The question is which strain along [001] under uniaxial stress brings the volume per atom of TiNb2WO8 (Cm) to 12.463 Å³, within 0.005 Å³. Calculations with PBEsol in the unnamed plane-wave code answer it. The available settings are -1.5, -0.75, 0, +0.75 and +1.5 %. No others can be run.

The first run, at 0 %, gives 12.448 Å³. So far the result is too low. Since stretching a crystal usually gives it more volume, the next setting is +1.5 %. It gave 12.512 Å³.

The target lies between the results at 0 % and +1.5 %. The next run is at +0.75 %, between the two. It gives 12.475 Å³. The results for 0 % and +0.75 % straddle 12.463 Å³. These settings are neighbours. Neither result is close enough. +0.75 % gives the nearest value, 12.475 Å³. A straight line between the two results meets the target near +0.42 %.